The task is to find, among 12 crystals of space group Immm that contain nitrogen, one with a transverse speed of sound of 4.472 km/s, to within 0.080 km/s. Each candidate is calculated separately with PET-OMat-S in UPET.

The mean atomic mass of each candidate is already known and is listed in the table below.

```
candidate,mean atomic mass (u)
Ti2NbN3,38.44
Ti3CN2,30.60
Sc2AlN3,26.49
Zr4NbN5,52.78
Ti2MoN3,38.95
Hf3Ti4N7,58.93
HfTi2N3,52.71
Al4InN5,29.28
Sc2InN3,41.13
Hf3Ti2N5,70.12
Nb3CN2,53.12
YSc2N3,36.81
```

Earlier data on crystals of space group Immm that contain nitrogen show a tendency that helps here. Those with a higher mean atomic mass mostly have a lower transverse speed of sound, and the next candidate is chosen accordingly.

1. The first candidate is Hf3Ti2N5, with a transverse speed of sound of 3.660 km/s.
2. Since the result lies below the target, we turn to a crystal with a lower mean atomic mass. This is Hf3Ti4N7, at 58.93 u, and it gives 3.937 km/s.
3. Joining the last two results by a straight line, the target falls at a mean atomic mass of roughly 37.32 u. Among those left, YSc2N3 with 36.81 u is nearest, and its result is 5.258 km/s.
4. A straight line through the last two results puts the target at a mean atomic mass of about 49.97 u. Of the candidates left, HfTi2N3 comes nearest (52.71 u), and it gives 4.149 km/s.
5. That is too low, so the next candidate has a lower mean atomic mass: Sc2InN3, with 41.13 u. It gives 4.502 km/s.

This is close enough to 4.472 km/s, so this crystal is the answer to the search.